### Searching crystals with the Heusler structure for a target density of states near the Fermi level

Which of the 10 crystals with the Heusler structure has a density of states near the Fermi level of 0.81 states/eV per atom, within 0.02 states/eV per atom? To answer this, candidates were calculated one after another with WC in SIESTA 5.4.2.

Earlier calculations provide the volume per atom of each candidate. These are collected in the following table.

| candidate | volume per atom (Å³) |
|---|---|
| LiPdSn2 | 19.01 |
| LiIn2Pd | 17.70 |
| HfZnCu2 | 13.97 |
| LiAl2Pd | 14.06 |
| Cu2AuSn | 15.51 |
| MnTlNi2 | 13.74 |
| Mg2PdPt | 15.64 |
| CoCu2Sn | 13.35 |
| AlNi2Mo | 12.59 |
| Mg2ZnPd | 16.25 |

Earlier data for crystals with the Heusler structure suggest that the volume per atom and the density of states near the Fermi level vary in opposite directions: where the volume per atom is larger, the density of states near the Fermi level is mostly lower. The choice of candidates followed this pattern.

The first candidate, AlNi2Mo, gave a density of states near the Fermi level of 0.84 states/eV per atom. To lower the value, a candidate with a larger volume per atom was selected. CoCu2Sn, with 13.35 Å³, gave 0.81 states/eV per atom. This crystal thus satisfies the target of 0.81 states/eV per atom and concludes the search.